Which of 12 crystals of space group Cmmm has a mean nearest-neighbour distance of 1.79 Å, within 0.04 Å? To answer this, I calculated the mean nearest-neighbour distance of one candidate after another with PBE in VASP 6.6.1. The following table lists the mean atomic mass of each candidate, which was known before the search.

<table>
<tr><th>candidate</th><th>mean atomic mass (u)</th></tr>
<tr><td>VWO4</td><td>49.80</td></tr>
<tr><td>Rb2PbPBr</td><td>97.80</td></tr>
<tr><td>NbW</td><td>138.37</td></tr>
<tr><td>SrAl3Ga</td><td>47.66</td></tr>
<tr><td>IrSnO4</td><td>62.49</td></tr>
<tr><td>Ru3PbO8</td><td>53.20</td></tr>
<tr><td>RuGeSe4</td><td>81.60</td></tr>
<tr><td>VW</td><td>117.39</td></tr>
<tr><td>ZrHfSi2O8</td><td>37.82</td></tr>
<tr><td>Si3GeO8</td><td>23.74</td></tr>
<tr><td>NbCrO4</td><td>34.82</td></tr>
<tr><td>K4InAgH8</td><td>27.65</td></tr>
</table>

In earlier results for crystals of space group Cmmm, the ones whose mean atomic mass is higher mostly have a mean nearest-neighbour distance that is larger. This trend, which I apply only within crystals of space group Cmmm, guided the choice.

The mean nearest-neighbour distance of Rb2PbPBr, the first candidate, is 3.06 Å. To bring the result down, I turned to Si3GeO8, which has a lower mean atomic mass of 23.74 u. Its result is 1.79 Å. This crystal is therefore the one I was looking for.